We search for the biaxial strain in the (001) plane that gives RuO4 (C2/c) an effective electron mass of 2.30 mₑ within 0.01 mₑ. The effective electron mass is calculated with r2SCAN+rVV10 in VASP. Only the settings -1, 0, +1 and +2 % are available for calculation.

Starting at +2 %, the result is 2.28 mₑ. At the starting setting, which lies at one end of the range, the value came out too low. All remaining candidates lie on one side of this setting. Of these, 0 % was run next. Its result is 2.35 mₑ. From a straight line through the last two results, the target lies at about +1.4 %. The next run is at +1 % and gives 2.30 mₑ. With 2.30 mₑ, the run at +1 % meets the target of 2.30 mₑ. The search used three runs.